At which strain along [010] under uniaxial stress does the band gap of Mg2GeSe2O2 (Cm) reach 0.50 eV, within 0.01 eV? vdW-DF-C09 calculations in SIESTA 5.4.2 are used to find out. Crystal structures were taken from earlier PBEsol relaxations. Runs are available only at -4.5, -3, -1.5 and 0 %.

The search starts at 0 %, where the value is 0.55 eV. A run at one limit of the range gave a value that is too high. The search can only move inward from there. Next comes -3 %, with a result of 0.45 eV. A straight line through the last two runs reaches the target at about -1.5 %. The nearest available setting, -1.5 %, gives 0.50 eV. This is within the tolerance, and the search ends.